I want to find, among 15 crystals that contain tin, one with a maximum zone-centre phonon frequency without LO shift of 760 cm⁻¹, within 10 cm⁻¹. I compute the candidates one after another with CHGNet 0.3.0 in the chgnet package.

From earlier calculations I already have the bulk modulus for every candidate:

<table>
<tr><th>candidate</th><th>bulk modulus (GPa)</th></tr>
<tr><td>Sr2MnSnO6 (P4/mmm)</td><td>124</td></tr>
<tr><td>KScSn2O6 (P4/mmm)</td><td>162</td></tr>
<tr><td>MgSnO3 (cubic perovskite)</td><td>198</td></tr>
<tr><td>Sr3HfSn2O9 (P4/mmm)</td><td>158</td></tr>
<tr><td>BaSnSO2 (P4/mmm)</td><td>104</td></tr>
<tr><td>Mg2Sn (antifluorite)</td><td>38</td></tr>
<tr><td>Na2CoSnO4 (C2/m)</td><td>74</td></tr>
<tr><td>GeSnO4 (Cmmm)</td><td>180</td></tr>
<tr><td>Li2SnO2 (P-3m1)</td><td>82</td></tr>
<tr><td>WSn3Pb3O12 (R3)</td><td>93</td></tr>
<tr><td>Sr2NbSnO6 (P4/mmm)</td><td>152</td></tr>
<tr><td>SrSnO3 (cubic perovskite)</td><td>158</td></tr>
<tr><td>SnSiO4 (Cmmm)</td><td>213</td></tr>
<tr><td>W2SnO8 (Cmmm)</td><td>236</td></tr>
<tr><td>La2NiSnO6 (P2_1/c)</td><td>115</td></tr>
</table>

Earlier results for crystals that contain tin show that those with a higher bulk modulus mostly have a higher maximum zone-centre phonon frequency without LO shift. I use this to guide the choice of the next candidate. For the first candidate, Li2SnO2, the result is 517 cm⁻¹. The value is below the target. I move to Sr3HfSn2O9, whose bulk modulus is higher (158 GPa), and obtain 755 cm⁻¹. With this crystal the target is met, and I end the search after two runs.